Crystals of space group Im-3m screened by formation energy

Which of 8 crystals of space group Im-3m has a formation energy of -1.907 eV/atom, within 0.070 eV/atom? We calculate the formation energy with AM05 in SIESTA, one candidate at a time. The volume per atom of each candidate is known from earlier calculations and is listed in the table below.

```
candidate  volume per atom (Å³)
Cs3KAu4                   35.94
Cs4I3Br                   46.38
Sc4CuAu3                  18.21
LiZn3Ag4                  14.91
Sc4Cu3Au                  17.06
CsK3Au4                   31.63
Cs4IBr3                   42.32
Li3ZnAg4                  14.83
```

Earlier results for crystals of space group Im-3m show that those with a larger volume per atom mostly have a lower formation energy, and we use this to guide the choice.

1. We start with Cs3KAu4, which gives -0.185 eV/atom.
2. Since the result is above the target, the next candidate should have a larger volume per atom. We choose Cs4I3Br (46.38 Å³), which gives -1.907 eV/atom.

This crystal meets the target within the tolerance, and no further candidates need to be checked.